The task is to find the pressure at which GaP (wurtzite) has a lattice parameter a of 3.852 Å, within 0.002 Å. Calculations with WC, run in SIESTA 5.4.2, provide the answer. The available runs cover 0, 0.5, 1, 1.5 and 2 GPa and nothing in between.

The first run, at 0 GPa, gives 3.859 Å. The value so far is too high. Since pressure usually shortens the lattice parameters, the next setting to try is 1 GPa, which gives 3.843 Å. Drawing a straight line through the last two points puts the target near 0.44 GPa. The closest setting we can use is 0.5 GPa, and it yields 3.851 Å. This result falls inside the tolerance, and the search stops here.